**Finding the pressure that gives Cr2MoCN2 (Amm2) a chosen lattice parameter c**

The aim is to find the pressure at which the lattice parameter c of Cr2MoCN2 (Amm2) reaches 14.2394 Å, within 0.0040 Å. Calculations with PBE in the unnamed code answer this. Runs could be carried out at 0, 2, 4 and 6 GPa and at no other setting.

The initial setting is 0 GPa. It gives 14.2987 Å. It is known that pressure usually shortens the lattice parameters. With the current value too high, this fixes the side on which the next setting lies. The run at 2 GPa gave 14.2683 Å. The last two runs suggest, by a linear estimate, a setting of about 3.9 GPa. The closest available one is 4 GPa. It gives 14.2387 Å. With this result, the target of 14.2394 Å is met within the tolerance. The search is complete.